Which of these 15 crystals of four elements has a minimum direct gap of 0.47 eV, within 0.05 eV? I answered this with rev-vdW-DF2 calculations in VASP, one candidate after another.

From earlier calculations I already have the mean nearest-neighbour distance for every candidate, listed below.

| candidate | structure | mean nearest-neighbour distance (Å) |
|---|---|---|
| PtSn2SeS5 | P3m1 | 2.55 |
| ZrSn2SeS5 | P3m1 | 2.60 |
| SrSiS2F2 | Pmn2_1 | 2.00 |
| ZrPtSe2S2 | Pm | 2.48 |
| Ge2Bi3SbTe8 | Pm | 3.02 |
| WMoSeS3 | Pm | 2.43 |
| Mo4TeSe4S3 | P3m1 | 2.50 |
| PdPtSe3S | P2_1 | 2.38 |
| WMoTe3S | Pmc2_1 | 2.57 |
| SnBiSbTe4 | P2_1/m | 3.07 |
| Ge8TeSe4S3 | Pm | 2.53 |
| Ge2BiSbTe5 | P3m1 | 3.02 |
| CuBiNCl | R3m | 2.37 |
| WMoTe3S | Imm2 | 2.63 |
| SnPb4SeS4 | R3m | 2.97 |

The choice is guided by earlier results for crystals of four elements, where a larger mean nearest-neighbour distance has mostly come with a smaller minimum direct gap. I start with ZrPtSe2S2, which gives 0.60 eV. Too high, so I move to a larger mean nearest-neighbour distance and pick PtSn2SeS5 (2.55 Å). The result is 1.19 eV. With PtSn2SeS5 the value went the wrong way, contrary to the rule of thumb. The mean nearest-neighbour distance alone does not decide it, and I go on. To bring the value down I go to a larger mean nearest-neighbour distance: Ge2Bi3SbTe8 at 3.02 Å gives 0.44 eV. This crystal meets the target within the tolerance, and I stopped after three runs.